# Setting the minimum direct gap of CaTe (rock salt) by adjustment of pressure

The task is to determine the pressure at which the minimum direct gap of CaTe (rock salt) reaches 2.47 eV, within 0.02 eV. This is addressed by calculations with WC in Elk. The calculations were performed on structures that had been relaxed beforehand with PBEsol. Calculations are available only at the following settings: 0, 2, 4, 6 and 8 GPa.

At 0 GPa, the initial run gives 2.50 eV. With the first run at the limit of the range giving too high a value, the remaining settings all lie on one side of it. Of these, 4 GPa is taken next. The result is 2.35 eV. The results at 0 GPa and 4 GPa lie on either side of the target. A run at 2 GPa, between them, gives 2.42 eV. No setting is found. The target of 2.47 eV falls between the results of 0 GPa and 2 GPa, which are adjacent settings, and neither is within the tolerance. The result for 0 GPa, 2.50 eV, is the closer of the two. Linear interpolation gives about 0.7 GPa as the setting that would meet the target.